To find the share of Se replaced by Te at which Zr2SeS3 (single layer) had an electron affinity of 5.050 eV, within 0.008 eV, a series of HSE06 calculations was run in VASP. Prior to these calculations, PBEsol had been used to relax the crystal structures. The calculations were restricted to the settings 0, 25, 50 and 75 %, and no other values were accessible.

At 25 %, the first run gave 5.034 eV. The value was too low. Since one run alone did not show which way to go, a second run followed at 50 %, giving 4.999 eV. The change had been in the wrong direction, so 0 %, on the opposite side, was tried next and gave 5.075 eV. For 0 % and 25 %, two neighbouring settings, the results enclosed the target of 5.050 eV without either coming within the tolerance. I therefore recorded 25 % as the closest, with 5.034 eV. Along a straight line between the two results, the target was reached at about 15 %.

The complete sequence of runs is summarised in the table that follows.

| share replaced (%) | electron affinity (eV) |
|---|---|
| 25 | 5.034 |
| 50 | 4.999 |
| 0 | 5.075 |